Calculations with PET-OMAD-S in UPET are made for one candidate at a time to find which of 9 crystals of space group I-4m2 has an isotopically pure lattice thermal conductivity at 300 K of 114.8 W/(m K) to within 5.0 W/(m K). Table of Debye temperatures for all candidates, taken from earlier calculations:

```
candidate  elastic Debye temperature (K)
AlGa2P3                            427.6
KLiZnTe2                           171.9
B3PN2                             1392.9
Al2InN3                            600.2
AlGa2SbP2                          338.3
TiSi2C3                            700.5
Al2InSb3                           241.3
MgHg2S3                            187.4
Al2InAsP2                          356.8
```

The choice of candidates follows a trend seen earlier for crystals of space group I-4m2. Where the Debye temperature is higher, the isotopically pure lattice thermal conductivity at 300 K is mostly higher as well. Starting with Al2InSb3, the calculated isotopically pure lattice thermal conductivity at 300 K is 12.8 W/(m K). Too low. Moving to a higher Debye temperature, TiSi2C3 (700.5 K) is calculated and yields 126.7 W/(m K). Fitting a straight line to the last two results gives a Debye temperature near 652.5 K. Al2InN3, with 600.2 K, is closest among those left and returns 84.8 W/(m K). Status after three runs: no crystal found. The results and the search rule place the Debye temperature of the wanted crystal between 600.2 K and 700.5 K, and no remaining candidate has a Debye temperature there. Closest so far: TiSi2C3, with 126.7 W/(m K).